Which of 10 crystals of space group Pmmm has a linear thermal expansion coefficient at 300 K of 7.5 ×10⁻⁶/K, within 0.1 ×10⁻⁶/K? We calculate linear thermal expansion coefficient at 300 K for one candidate at a time, at the PBEsol level with Quantum ESPRESSO 7.5.

Earlier calculations give the shear modulus of each candidate, as listed below.

| candidate | shear modulus (GPa) |
|---|---|
| ScHfB4 | 234.1 |
| MgTiB4 | 191.9 |
| YScB4 | 174.1 |
| MgScB4 | 165.7 |
| HfTaB4 | 240.6 |
| TiTaAl2 | 72.2 |
| HfNbB4 | 239.2 |
| HfAlB4 | 146.7 |
| YZrB4 | 200.8 |
| HfTiB4 | 257.2 |

Among crystals of space group Pmmm, a higher shear modulus has mostly gone with a smaller linear thermal expansion coefficient at 300 K in earlier results. The choice of candidates follows this trend.

We begin with TiTaAl2, obtaining 8.1 ×10⁻⁶/K.

A higher shear modulus is needed, and HfAlB4 (146.7 GPa) is calculated next, returning 7.5 ×10⁻⁶/K.

The result matches the target of 7.5 ×10⁻⁶/K, so this crystal is the one sought.